The task is to find the pressure at which AuSbS2 (C2/m) has a Fermi velocity of 8.431 ×10⁵ m/s, to within 0.004 ×10⁵ m/s. The calculations use PBE+D3 in CP2K 2026.2. The available settings are 0, 0.5, 1 and 1.5 GPa, and no others can be used for a run.

We start at 0 GPa and obtain 8.375 ×10⁵ m/s.

The first run used a setting at one end of the range, and its value came out too low. That leaves only settings on one side, so the next run uses 1 GPa, which gives 8.456 ×10⁵ m/s.

A linear estimate from the last two runs puts the target near 0.69 GPa. We run at 0.5 GPa, the closest available setting, and get 8.431 ×10⁵ m/s.

That is within the tolerance, and the search ends here.